The question is at which pressure the band gap of Pb3SeO6 (Cmcm) reaches 1.486 eV, within 0.020 eV. We answer it with LDA calculations in CP2K. Structural relaxation was done beforehand, with r2SCAN+rVV10. No settings other than 0, 1.5, 3 and 6 GPa can be used for a run.

At 3 GPa, the first calculation gives 1.702 eV. That is too high. With one run we cannot tell which way to go, so a second run is made at 0 GPa. It gives 1.964 eV.

From a linear estimate through the two most recent runs, the target should lie at about 5.5 GPa. The next run is at 6 GPa, the nearest available setting, and gives 1.487 eV. This lies within the tolerance around the target of 1.486 eV, so the search ends after three runs.